# A search among crystals that contain boron for a wanted maximum zone-centre phonon frequency without LO shift

The task is to find, among 10 crystals that contain boron, one whose maximum zone-centre phonon frequency without LO shift equals 1222.04 cm⁻¹ within 20.00 cm⁻¹. Calculations with PBE in VASP 6.6.1 are done one candidate at a time.

Each candidate's mean nearest-neighbour distance is available from earlier calculations. These values appear in the table that follows.

| candidate | mean nearest-neighbour distance (Å) |
|---|---|
| InBPN (P3m1) | 1.828 |
| Al2In3BN6 (P31m) | 1.830 |
| InBN2 (P-6m2) | 1.958 |
| BAs (zinc blende) | 2.086 |
| ZrHfB2 (P4/mmm) | 2.434 |
| AlB3SbP3 (Amm2) | 2.084 |
| GaBPN (P3m1) | 1.786 |
| AlBP2 (R3m) | 2.089 |
| LaY3B4O12 (R32) | 1.572 |
| Al2GaBN4 (P3m1) | 1.781 |

Earlier results suggest a rule that holds for crystals that contain boron. Where the mean nearest-neighbour distance is larger, the maximum zone-centre phonon frequency without LO shift is mostly lower. We follow this rule in choosing candidates. The starting candidate is GaBPN. The value obtained is 858.67 cm⁻¹. Too low. We move to a smaller mean nearest-neighbour distance and select LaY3B4O12, with 1.572 Å. There the value is 1230.07 cm⁻¹. This is the crystal we were looking for.